At what strain along [0001] under uniaxial stress is the volume per atom of ZnHgSeS (R3m) equal to 23.950 Å³, within 0.020 Å³? Stillinger-Weber calculations in LAMMPS give the answer. The available settings are -1, 0, +1 and +2 %, and no others can be run.

First run: 0 %, result 24.011 Å³.

So far the result is too high. Because stretching a crystal usually gives it more volume, the search moves to -1 %, which gives 23.914 Å³.

Neither neighbour is within the tolerance: -1 % and 0 % bracket 23.950 Å³ but both miss. Closest: -1 %, at 23.914 Å³. A straight line between the two gives roughly -0.6 %.